## Mean nearest-neighbour distance of Si7Sn (P3m1) as a function of biaxial strain in the (0001) plane

This search looks for the biaxial strain in the (0001) plane that gives Si7Sn (P3m1) a mean nearest-neighbour distance of 2.3639 Å, with a tolerance of 0.0020 Å. All runs use PBEsol in VASP 6.6.1. The available settings are limited to -2, -1, 0, +1 and +2 %.

The first run, at 0 %, gives 2.3828 Å. It is known that stretching a crystal usually moves its atoms apart. The value so far being too high, -2 % was chosen next and gave 2.3631 Å. The value is close enough to the target, so no further run is needed. The search took two runs.